### Picking from crystals that contain gadolinium by mean nearest-neighbour distance

Target mean nearest-neighbour distance: 3.1810 Å, within 0.0300 Å. Candidates: 9 crystals that contain gadolinium. Calculated one by one, PBE, VASP 6.6.1. Each candidate's mean atomic mass is already available. Here it is.

| candidate | mean atomic mass (u) |
|---|---|
| GdYSb2 (R-3m) | 122.4 |
| GdHgPb (P6_3/mmc) | 188.3 |
| GdYO2 (R3m) | 69.5 |
| GdCdHg (P6_3/mmc) | 156.8 |
| NaGdO2 (I4_1/amd) | 53.1 |
| Gd3AlB (Pm-3m) | 101.9 |
| Gd2AgGe2 (P4/mbm) | 113.5 |
| LiGd2ZnIn2 (P-6m2) | 102.7 |
| Gd2MgGe2 (P4/mbm) | 96.8 |

We pick using a trend seen before in crystals that contain gadolinium. Those with a higher mean atomic mass mostly have a larger mean nearest-neighbour distance. The trend is not assumed beyond crystals that contain gadolinium.

Gd3AlB first. Result: 2.7311 Å.

Under target, so higher mean atomic mass next. Candidate GdCdHg, mean atomic mass 156.8 u. Result: 3.0381 Å.

Linear estimate: mean atomic mass near 182.4 u. Nearest remaining candidate is GdHgPb, at 188.3 u. Got 3.1651 Å.

This is the one. We stop here.